Finding the pressure that gives Bi4AsBrO4 (C2/m) a chosen minimum direct gap

We want to find the pressure at which Bi4AsBrO4 (C2/m) has a minimum direct gap of 0.53 eV, give or take 0.01 eV. To do so, we run calculations with r2SCAN in VASP. The crystal structures used here had been relaxed beforehand with a different method, PBE. It helps to keep in mind that the calculations cover just 0, 0.5, 1 and 2 GPa, and nothing beyond these settings.

The search opens at 0.5 GPa, with a result of 0.55 eV.

Since the result lies above the target and one run says nothing about the trend, a second run follows at 0 GPa. The result is 0.57 eV.

A straight line through the last two runs reaches the target at about 1.00 GPa. The nearest available setting is 1 GPa, which gives 0.52 eV.

This is close enough to the target of 0.53 eV, so the search stops after three runs.